This search asks at which biaxial strain in the (001) plane the strain normal to the plane of BaZrO3 (I4/mcm) reaches -0.28 %, within 0.06 %. PBE calculations in VASP answer it. Runs exist only at the following settings: -1, -0.5, +0.5 and +1 %.

We start at +1 % and obtain -0.53 %. The value so far is too low. Since a crystal that is stretched in a plane usually gets thinner across it, the search moves to -0.5 %, which gives 0.30 %. The last two runs, joined by a straight line, point to about +0.55 %. The closest available setting, +0.5 %, gives -0.27 %. This value falls within the tolerance of the target, so the search ends here after three runs.

Here, in chronological order, are all the runs covered above.

| strain (%) | normal strain (%) |
|---|---|
| 1 | -0.53 |
| -0.5 | 0.30 |
| 0.5 | -0.27 |